### Looking among crystals that contain nitrogen for a given effective electron mass

The target is an effective electron mass of 0.42 mₑ, within 0.03 mₑ, and the candidates are 11 crystals that contain nitrogen. Calculations with PBE in GPAW 26.7.0 are run for one of them at a time. The following table lists the minimum direct gap for each candidate, taken from earlier calculations.

```
candidate  structure  minimum direct gap (eV)
InB3N4         P-6m2                     0.41
Si2PbN4        I-42d                     1.04
Ti3Si3N8         P-6                     2.12
Al2InN3         P3m1                     1.10
ScAl2N3         P3m1                     3.05
HfGe5N8           Pm                     1.46
Li3N          P6/mmm                     1.17
Hf2GeN4       P2_1/m                     1.45
Al2PN         Pmc2_1                     0.71
AlBN2            R3m                     3.97
Zr3N2O3         Cmcm                     2.91
```

Among crystals that contain nitrogen, a larger minimum direct gap has mostly gone with a larger effective electron mass in earlier results. We use this to decide which candidate to try.

First we calculate Al2InN3 and obtain 0.19 mₑ. We are below the target, so we move to a larger minimum direct gap and take Ti3Si3N8 (2.12 eV). The result is 1.22 mₑ. From a linear estimate based on the last two results, the target lies at a minimum direct gap of about 1.33 eV. The nearest remaining candidate, Hf2GeN4 with 1.45 eV, gives 0.42 mₑ. So this is the crystal in question, and no further candidates need to be checked.